### Strain along [010] under uniaxial stress at which Si4Sn3C (Pm) attains the wanted volume per atom

Sought is the strain along [010] under uniaxial stress at which Si4Sn3C (Pm) has a volume per atom of 21.02 Å³, within 0.02 Å³. Calculations with LDA in CP2K are used. Only 0, +1, +2 and +3 % are supported as settings for new runs.

The first run, at +3 %, gives 21.21 Å³. It is known that stretching a crystal usually gives it more volume. With the current value too high, +2 % was therefore chosen next, and 21.13 Å³ was obtained. A straight line through the last two runs reaches the target at about +0.6 %. The nearest available setting is +1 %, which gives 21.06 Å³. The linear estimate based on the last two runs is +0.4 %. Taking the nearest available setting, 0 %, yields 20.97 Å³. The target of 21.02 Å³ is bracketed by the adjacent settings 0 % and +1 %, neither of which is close enough. The best available result is therefore 21.06 Å³, from +1 %. A straight line between the two results reaches 21.02 Å³ at approximately +0.6 %.